SevenNet-l3i5 calculations in SevenNet locate the share of Al replaced by Ga that gives Al3InO6 (R3) a lattice parameter c of 13.470 Å, within 0.010 Å. The available runs cover 0, 33.3, 66.7 and 100 % and no settings in between.

The search begins at 66.7 %, which gives 13.811 Å. With the value too high and only one run done, we test 33.3 % to find the direction. It returns 13.500 Å.

The last step goes the right way but not far enough, so the next run moves on to 0 %. It gives 13.465 Å. This is close enough to 13.470 Å to meet the tolerance, so no further runs follow. Interpolating the results gives about 4.8 % for exactly 13.470 Å.